For Na2Te (antifluorite), the thickness of a film with (111) faces that gives a band gap of 2.17 eV within 0.01 eV is determined with LDA, using CP2K. Calculations can be carried out at 4.1, 8.2, 12.3 and 16.4 Å and at no other settings.

At 4.1 Å, a value of 2.22 eV is obtained in the first run.

The first run was made at one end of the available settings, and its value was too high. Only settings on one side remain, so 12.3 Å was run next. It gave 2.08 eV.

The target lies between the results at 4.1 Å and 12.3 Å, so 8.2 Å is run next. It gives 2.17 eV.

The tolerance is met, and the search is concluded after three runs.